Finding the biaxial strain in the (001) plane that gives Hf8C3N3 (C2/m) a set strain normal to the plane

Find, with PET-OMAD-S in UPET 0.3.1, the biaxial strain in the (001) plane that gives Hf8C3N3 (C2/m) a strain normal to the plane of -0.59 % within 0.10 %. The calculations can be run at -2, -1, +1 and +2 % and at no other setting.

The first run, at -1 %, gives 0.64 %. The value is too high. Since a crystal that is stretched in a plane usually gets thinner across it, the next setting is +1 %, which gives -0.63 %. The result is close enough to -0.59 %, so the search is complete after two runs.